## The share of Cl replaced by Se at which BeCl2 (Ibam) attains a given gap between filled and empty levels

At what share of Cl replaced by Se does the gap between filled and empty levels of BeCl2 (Ibam) come to 1.025 eV, within 0.050 eV? This is settled by calculations with PBE+D3(BJ) in VASP 6.6.1. Runs could be performed at 0, 5, 12.5 and 25 % and at no other settings.

The search starts at 12.5 %, which gives 0.933 eV. Since the value is too low and one run leaves the direction open, the next run is at 25 %, giving 0.778 eV. Drawn through the last two runs, a straight line meets the target at about 5.1 %. The next run is at 5 %, the nearest setting, and gives 1.047 eV. With this value inside the tolerance, no further runs are needed.